At which strain along [1-100] under uniaxial stress does the density of NaLuS2 (R-3m) reach 4.994 g/cm³, within 0.006 g/cm³? Calculations with r2SCAN in GPAW answer this. Calculations can be done for 0, +1.5, +3 and +4.5 % and for no other setting.

We start at 0 %. The result is 5.032 g/cm³.

The current value is too high. The next setting follows from physics, because stretching a crystal usually lowers its density. We choose +3 %. It yields 4.949 g/cm³.

By a linear estimate, the target lies at about +1.4 %. The next run is at +1.5 %, the nearest available setting. It yields 4.991 g/cm³.

The tolerance is met, so the search ends. It took three runs in total.